The aim is to find the biaxial strain in the (100) plane at which CuAgPdSn (Pm) has a density of 10.233 g/cm³, to within 0.020 g/cm³. I use r2SCAN in VASP. The settings I can compute are limited to -2.4, -1.2, 0, +1.2 and +2.4 %.

My first run is at +2.4 %. It gives 9.924 g/cm³.

The value so far is too low. Since stretching a crystal usually lowers its density, I moved to 0 %, which gives 10.089 g/cm³.

Drawing a straight line through the last two results puts the target near -2.1 %. At -2.4 %, the nearest setting, I obtain 10.247 g/cm³.

That is within the tolerance, so the search ends here.